Which of 11 crystals that contain sulfur has a refractive index of 2.083, within 0.030? To find out, we calculate the refractive index with r2SCAN in the unnamed plane-wave code, one candidate at a time. The minimum direct gap of every candidate is known from previous calculations. Here they are:

```
candidate           minimum direct gap (eV)
Zn3CdS4 (P-43m)                       2.297
RbLaS2 (R-3m)                         3.215
Ga2TeSeS (Cc)                         2.355
NaAlS2 (I-42d)                        4.356
Mg6SeS5 (P-62m)                       3.870
Sr2Li2SeSF2 (P4mm)                    3.890
ZnCd3Se2S2 (Cmm2)                     1.365
Li2Al2SeS3 (C2)                       3.842
LiInS2 (Pna2_1)                       2.761
ZnCu2SiSeS3 (Cm)                      1.440
ScTlS2 (P6_3/mmc)                     1.984
```

Past results for crystals that contain sulfur point the way, since a larger minimum direct gap in these crystals has mostly come with a lower refractive index.

We start with LiInS2, which comes out at 2.141. The result is above the target, so we turn to a crystal with a larger minimum direct gap, namely RbLaS2 (3.215 eV), which gives 2.074. That settles it: this crystal is the one we were after.